Which of 10 films that contain germanium has a minimum direct gap of 0.98 eV, within 0.09 eV? We calculate minimum direct gap for one candidate at a time, at the PBEsol level with VASP. Previously calculated values of the mean nearest-neighbour distance for all candidates are collected in the table that follows.

| candidate | crystal structure | film | mean nearest-neighbour distance (Å) |
|---|---|---|---|
| Li2GeO3(100) | Cmc2_1 | 9.6 Å | 1.80 |
| Mg3Ge2O5(001) | – | 10 Å, Ge at the surface | 2.07 |
| HfGeO4(100) | Cmmm | 9.8 Å | 1.90 |
| GeO2(001) | P4_12_12 | 5.4 Å | 1.70 |
| Sc2Ge2Te3Se2(010) | Cm | 11.4 Å | 2.68 |
| SiGeO4(001) | C2 | 6.3 Å | 1.63 |
| CaGeN2(110) | I-42d | 7.7 Å | 1.95 |
| GeSb2Se4(11-20) | R-3m | 3.8 Å | 2.51 |
| MgGeO2(001) | Pnma | 15.1 Å | 1.90 |
| GeSnS2(010) | Cm | 5.9 Å | 2.43 |

Earlier results for films that contain germanium indicate that those with a larger mean nearest-neighbour distance mostly have a smaller minimum direct gap, which is used to guide the search.

The calculation for Li2GeO3(100) comes first and returns 3.77 eV. Since the value is too high, Sc2Ge2Te3Se2(010) is tried next, having a larger mean nearest-neighbour distance of 2.68 Å. It yields 0.77 eV. The linear estimate for mean nearest-neighbour distance is about 2.62 Å. Of the remaining candidates, GeSb2Se4(11-20) (2.51 Å) is nearest and returns 1.28 eV. Combining the completed calculations with the search criterion places the mean nearest-neighbour distance of the sought crystal between 2.51 Å and 2.68 Å. None of the untested candidates lies within this window. Among the crystals computed so far, Sc2Ge2Te3Se2(010) came closest, with 0.77 eV.